# Determination of the shear strain between [100] and [010] at which BaSrTi2O6 (Cm) attains a specified effective electron mass

The effective electron mass of BaSrTi2O6 (Cm) is to be brought to 0.91 mₑ, within 0.02 mₑ, by adjusting the shear strain between [100] and [010]. Each run is a PBE calculation in GPAW. Only the settings 0, +1.8, +3.6 and +5.4 % may be used for the runs.

The search begins at 0 %, which gives 1.16 mₑ. At the extreme setting used first, the value was too high. This leaves only the settings on one side to be tried. The run at +3.6 % gives 0.79 mₑ. Drawing a straight line through the two latest results gives roughly +2.4 %. The run is made at +1.8 %, the nearest available, and returns 0.91 mₑ. The result meets the target within the tolerance, and the search stops here, after three runs.